Calculations with PBEsol+D3(BJ) in SIESTA 5.4.2 are used to find the biaxial strain in the (001) plane at which the band gap of SiGeO4 (Cmmm) comes to 2.67 eV, within 0.02 eV. The atomic positions and cell shapes were taken from PBEsol relaxations done beforehand. The available runs cover 0, +1, +2 and +3 % and nothing in between.

At +2 %, the first calculation yields 2.62 eV.

That is too low, and a single run does not show which way to go, so a second run follows at +3 %. It gives 2.53 eV.

Drawing a straight line through the last two points puts the target near +1.4 %. The closest setting we can use is +1 %, and it yields 2.74 eV.

None of the settings works. The target of 2.67 eV lies between the values from +1 % and +2 %, adjacent settings that both fall outside the tolerance. Of these, +2 % is closer, with 2.62 eV. Interpolating linearly, the target corresponds to about +1.6 %.